## Selecting crystals of space group Pmm2 by their minimum direct gap

We sought the crystal among 9 crystals of space group Pmm2 whose minimum direct gap is 2.701 eV, within 0.100 eV. The minimum direct gap was calculated for one candidate at a time with MS2 in VASP. Structural relaxation was carried out earlier with a separate method, PBE. Each candidate is listed below with its known mean atomic mass.

```json
[
  {"candidate": "ZnPbSeS", "mean atomic mass (u)": 95.90},
  {"candidate": "HfTiPb2O6", "mean atomic mass (u)": 73.68},
  {"candidate": "Sr2ZrTiO6", "mean atomic mass (u)": 41.03},
  {"candidate": "Sr2ZrHfO6", "mean atomic mass (u)": 54.09},
  {"candidate": "Sr2HfPbO6", "mean atomic mass (u)": 65.69},
  {"candidate": "ZrHf2TiO8", "mean atomic mass (u)": 52.01},
  {"candidate": "Pb2SeS", "mean atomic mass (u)": 131.36},
  {"candidate": "MgPbSeS", "mean atomic mass (u)": 85.63},
  {"candidate": "YSc2InN4", "mean atomic mass (u)": 43.71}
]
```

Among crystals of space group Pmm2, a higher mean atomic mass mostly goes with a smaller minimum direct gap, according to earlier results. We use this to guide the search.

1. The first calculation, for Sr2HfPbO6, gave 1.389 eV.
2. The value was too low. The next candidate, Sr2ZrTiO6, has a lower mean atomic mass of 41.03 u, and it gave 3.208 eV.
3. Drawing a straight line through the last two results gives a mean atomic mass of about 47.90 u for the target. We chose ZrHf2TiO8, at 52.01 u, and obtained 2.658 eV.

It is therefore the crystal that was looked for. The search required three runs.